**A target elastic constant C44 among crystals of four elements**

Goal: among 12 crystals of four elements, one with an elastic constant C44 of 98.6 GPa, within 4.0 GPa. The elastic constant C44 is calculated per candidate with PBEsol in VASP. The following table gives the formation energy of the candidates, taken from earlier calculations.

```
candidate    structure  formation energy (eV/atom)
Sr2MnFeO6       P4/mmm                       -2.23
SrCaNb2O6       P4/mmm                       -2.92
GaHgSbSe           R3m                       -0.20
Cs2Mg2I3Br3      P-6m2                       -1.63
LaLuAl2O6        Fm-3m                       -3.32
Al2GaIn2Sb5        R3m                       -0.08
SrAgTeF         P4/nmm                       -1.95
CsKNb2O6        P4/mmm                       -2.52
MgCdHgTe3         P3m1                       -0.44
Nb2Co2SiGe       P-4m2                       -0.64
Zn3HgSeS3          R3m                       -0.61
MgSnPbS3          P3m1                       -0.78
```

Among crystals of four elements, a higher formation energy has mostly gone with a lower elastic constant C44 in earlier results. The search uses this to choose candidates. The first candidate is MgCdHgTe3. Its elastic constant C44 comes out as 11.2 GPa. This is too low, so the next candidate has a lower formation energy: CsKNb2O6, with -2.52 eV/atom. It gives 100.4 GPa. This crystal is the one that was looked for, and the search ends.